### Finding a target band gap among crystals with the zinc-blende structure

Among 10 crystals with the zinc-blende structure, one with a band gap of 3.4 eV ± 0.2 eV is to be found. r2SCAN0 calculations in VASP are made for one candidate at a time. The crystal structures had been relaxed with PBEsol before these calculations. The table below gives the known mean atomic mass of every candidate.

```
candidate  mean atomic mass (u)
KBr                          60
ZnO                          41
HfC                          95
CdS                          72
InP                          73
HgS                         116
BeS                          21
ZrC                          52
ZnTe                         96
MgO                          20
```

The candidates were chosen with the help of a trend seen in earlier results for crystals with the zinc-blende structure: where the mean atomic mass is higher, the band gap is mostly smaller.

The first candidate is HgS, for which 1.2 eV is obtained.

Too low a value is found, so the search moves to a lower mean atomic mass. For InP, with 73 u, 2.4 eV is obtained.

The linear estimate from the last two results is a mean atomic mass of about 37 u. The remaining candidate nearest to that is ZnO, at 41 u, and it gave 3.4 eV.

This crystal matches the target of 3.4 eV within the tolerance and is taken as the result of the search.